## Finding the biaxial strain in the (0001) plane at which Ga7InSe8 (P3m1) reaches a target minimum direct gap

To find the biaxial strain in the (0001) plane that brings the minimum direct gap of Ga7InSe8 (P3m1) to 1.41 eV (tolerance 0.04 eV), we ran a series of PBE+D3(BJ) calculations in Quantum ESPRESSO. Only the settings -4.5, -3, -1.5 and 0 % are accessible in the present set of runs.

A first calculation at -1.5 % results in 0.95 eV. This is too low. Since one run does not show which direction to take, a second run was made at -4.5 %, giving 1.47 eV. The target lies between the results at -4.5 % and -1.5 %, so -3 % was tried next. It gives 1.29 eV. Linear interpolation between the results for the adjacent settings -4.5 % and -3 % reaches the target of 1.41 eV at about -4.0 %, but no available setting lies there. Both results fall outside the tolerance, and the closer one, 1.47 eV, belongs to -4.5 %.